We look for a crystal among 14 crystals that contain tungsten whose formation energy is 0.5842 eV/atom, to within 0.1000 eV/atom. Each candidate is calculated in turn with PBEsol, using SIESTA.

For each candidate, the volume per atom is already known from previous calculations. The values are:

| candidate | structure | volume per atom (Å³) |
|---|---|---|
| TaW2Si6 | Fmmm | 13.8 |
| HfWO4 | P2/c | 11.6 |
| Nb2W2CN3 | Cmmm | 10.5 |
| NbW3 | P2/m | 16.1 |
| GaPt2W | Heusler | 15.4 |
| HfWSi | half-Heusler | 19.2 |
| Ti2AlW | P4/mmm | 15.8 |
| Li2WO4 | spinel | 10.8 |
| Au3W | Fm-3m | 16.7 |
| NbW2Si6 | C222 | 13.7 |
| W3MoSi8 | C2/m | 13.4 |
| Ni3WSi3Ge | Pm | 13.0 |
| WMoN2 | Cc | 10.0 |
| Sr2CdWO6 | Imm2 | 13.9 |

Since earlier results for crystals that contain tungsten show that a larger volume per atom mostly goes with a higher formation energy, the volume per atom serves as a guide in this search.

1. The first candidate is NbW2Si6, and its formation energy comes out as −0.4853 eV/atom.
2. The result lies below the target. We therefore move to a larger volume per atom and calculate NbW3 (16.1 Å³), which yields −0.0611 eV/atom.
3. That is below the target, so we choose Au3W, whose volume per atom of 16.7 Å³ is larger. It gives 0.5150 eV/atom.

Since this is within the tolerance of the target, no further crystals need to be examined.